**Solving for the biaxial strain in the (100) plane at which TiO2 (Pbcn) reaches a target volume per atom**

The biaxial strain in the (100) plane is varied for TiO2 (Pbcn). The aim is a volume per atom of 10.12 Å³, with a tolerance of 0.02 Å³. UPET 0.3.1 computes each run with PET-MAD-S 1.6. We can run the calculation at -2, -1, 0, +1 and +2 %, and at no other setting.

First run: at 0 %, the value is 10.22 Å³. The value so far is too high. We know that stretching a crystal usually gives it more volume. The next setting is therefore -2 %. It gives 10.02 Å³. From the last two runs, a straight line gives about -1.0 %. We take -1 %, the nearest setting. It returns 10.12 Å³. This is close enough. The search is complete after three runs.